The question is which of 12 crystals that contain iron has a formation energy of -1.30 eV/atom, within 0.05 eV/atom. The formation energy is calculated for one candidate at a time with PBE in the unnamed code.

Earlier calculations provide the mean nearest-neighbour distance for all candidates, listed here.

| candidate | structure | mean nearest-neighbour distance (Å) |
|---|---|---|
| Fe2Co3Ni2 | I4mm | 2.4722 |
| Fe3Co3P4 | Pmm2 | 2.2045 |
| Fe3Ni4 | C2/m | 2.4850 |
| FeCo2Si | Heusler | 2.4353 |
| FeAu7 | Im-3m | 2.8312 |
| VFeO4 | I-4m2 | 1.8905 |
| FeNiPdPt | Pmmm | 2.6587 |
| Mn2FeCo3Ni6 | Pmm2 | 2.4996 |
| Cd3FeO4 | Fmmm | 2.0194 |
| Fe2SnPbO6 | P4/mmm | 2.0805 |
| MnFeB8 | P2/m | 1.7679 |
| Zn5FeO6 | Cm | 1.9917 |

For crystals that contain iron, earlier results suggest that a larger mean nearest-neighbour distance mostly goes with a higher formation energy, and the choice of candidates follows this.

I start with VFeO4, which gives -1.78 eV/atom. That is too low, so the next candidate should have a larger mean nearest-neighbour distance: Fe3Co3P4, with 2.2045 Å. It gives -0.45 eV/atom. A linear estimate from the last two results gives a mean nearest-neighbour distance of about 2.0038 Å. The closest remaining candidate is Zn5FeO6 (1.9917 Å). Its result is -1.31 eV/atom. This is the crystal that was looked for, so the search ends here.